Search among crystals of space group C2/c that contain oxygen for a target density

Which of 14 crystals of space group C2/c that contain oxygen has a density of 4.00 g/cm³, within 0.20 g/cm³? The density is calculated for one candidate at a time, with PBEsol in Quantum ESPRESSO 7.5.

The mean atomic mass of each candidate is already known and is listed below.

| candidate | mean atomic mass (u) |
|---|---|
| NaCdBO3 | 32.37 |
| NaZnBO3 | 24.53 |
| Al2O3 | 20.39 |
| FeSbO2F2 | 41.27 |
| GeO2 | 34.88 |
| GaAuO3 | 62.94 |
| CaSn2O5 | 44.69 |
| BaCaPdO3 | 55.30 |
| Y2Ge2O7 | 39.55 |
| CaSi2O5 | 22.03 |
| CO2 | 14.67 |
| Li2ZrO3 | 25.52 |
| Li2PbO3 | 44.85 |
| SnO2 | 50.24 |

Earlier results for crystals of space group C2/c that contain oxygen show that those with a higher mean atomic mass mostly have a higher density. This was used to guide the choice of candidates. The search begins with CO2, which gives 3.16 g/cm³. The last value lies below the target. Moving to a higher mean atomic mass, CaSi2O5 (22.03 u) is calculated, and 3.65 g/cm³ is obtained. The straight line through the two latest results indicates a mean atomic mass of about 27.29 u. Among those left, Li2ZrO3, at 25.52 u, is nearest. It yields 4.24 g/cm³. A straight line through the last two results puts the target at a mean atomic mass of about 24.10 u. Of the remaining candidates, NaZnBO3 comes closest (24.53 u), and it gives 4.04 g/cm³. The target 4.00 g/cm³ is thereby met, so this crystal was taken as the one looked for.